Goal: a formation energy of −2.99 eV/atom, within 0.06 eV/atom, among 8 crystals of space group C2/c. One candidate per run, calculated with PBEsol in VASP. Each candidate's mean nearest-neighbour distance, as obtained in earlier calculations, is given here.

```
candidate,mean nearest-neighbour distance (Å)
RbSbO2,2.190
ZrHf3N4,2.237
Nb2O5,1.862
Al2O3,1.791
NbAg3O4,1.967
GdNbO4,1.958
CaZnSi2O6,1.738
La2FeCoO6,2.014
```

For crystals of space group C2/c, the formation energy is mostly higher where the mean nearest-neighbour distance is larger, according to earlier results. The next candidate is chosen on this basis.

The search starts with Nb2O5, whose formation energy comes out as −2.76 eV/atom. Too high. A candidate with a smaller mean nearest-neighbour distance is next, Al2O3 (1.791 Å), which gives −3.00 eV/atom. With this crystal the target −2.99 eV/atom is met, and the search ends after two runs.